Here the search runs over crystals, not settings: 14 films with (110) faces, each calculated in turn with PBEsol in GPAW, until one has an ionisation energy of 8.35 eV within 0.10 eV. All structures had first been relaxed with a separate method, PBE.

Each candidate's band gap is known from earlier calculations and is shown below.

```json
[
  {"candidate": "GaN(110)", "crystal structure": "zinc blende", "film": "6.4 Å", "band gap (eV)": 1.6},
  {"candidate": "Pb3SeS2(110)", "crystal structure": "I4/mmm", "film": "9.1 Å", "band gap (eV)": 0.8},
  {"candidate": "ScAlN2(110)", "crystal structure": "P4/mmm", "film": "8.7 Å", "band gap (eV)": 1.3},
  {"candidate": "LiCuO(110)", "crystal structure": "I4/mmm", "film": "18.1 Å", "band gap (eV)": 1.5},
  {"candidate": "Cs2PbCl6(110)", "crystal structure": "Fm-3m", "film": "7.7 Å", "band gap (eV)": 1.6},
  {"candidate": "HfC(110)", "crystal structure": "zinc blende", "film": "3.6 Å", "band gap (eV)": 0.6},
  {"candidate": "HfSnO4(110)", "crystal structure": "C2/m", "film": "11.3 Å", "band gap (eV)": 2.3},
  {"candidate": "AlSb(110)", "crystal structure": "zinc blende", "film": "4.4 Å", "band gap (eV)": 1.4},
  {"candidate": "InP(110)", "crystal structure": "zinc blende", "film": "10.5 Å", "band gap (eV)": 1.0},
  {"candidate": "Na2HgO2(110)", "crystal structure": "I4/mmm", "film": "9.8 Å", "band gap (eV)": 1.8},
  {"candidate": "SiO2(110)", "crystal structure": "C222_1", "film": "4.4 Å", "band gap (eV)": 5.4},
  {"candidate": "CdSiAs2(110)", "crystal structure": "I-42d", "film": "4.2 Å", "band gap (eV)": 1.0},
  {"candidate": "Ba2S3(110)", "crystal structure": "I4_1md", "film": "8.6 Å", "band gap (eV)": 2.1},
  {"candidate": "Al2Ga2PN3(110)", "crystal structure": "Fmm2", "film": "11.9 Å", "band gap (eV)": 0.9}
]
```

In earlier results for films with (110) faces, the ionisation energy mostly rises with the band gap, so a larger band gap points to a higher ionisation energy. This guides our choice.

1. The first candidate is CdSiAs2(110), with an ionisation energy of 5.41 eV.
2. Since the value is too low, the next candidate has a larger band gap: HfSnO4(110) with 2.3 eV, giving 7.27 eV.
3. The result is below the target, so we move to a larger band gap. The crystal SiO2(110), at 5.4 eV, gives 8.34 eV.

This crystal meets the target within the tolerance, and the search ends after three runs.